This section determines the strain along [010] under uniaxial stress at which AlCl3 (C2/m) has a volume per atom of 21.240 Å³, within 0.010 Å³, using PET-OMAD-S+D3(BJ) in UPET 0.3.1. At present, runs can be set up at -1, -0.5, 0, +0.5 and +1 % only.

The search begins at −1 %, which gives 20.973 Å³. It is known that stretching a crystal usually gives it more volume. As the current value is too low, the next setting is 0 %, and it gives 21.108 Å³. The last two runs, joined by a straight line, point to about +0.98 %. Taking the nearest setting, +1 %, gives 21.238 Å³. After three runs, the setting +1 % gives 21.238 Å³, which meets the target.

In the table that follows, each run is given in the order in which it was performed.

| strain (%) | volume per atom (Å³) |
|---|---|
| −1 | 20.973 |
| 0 | 21.108 |
| 1 | 21.238 |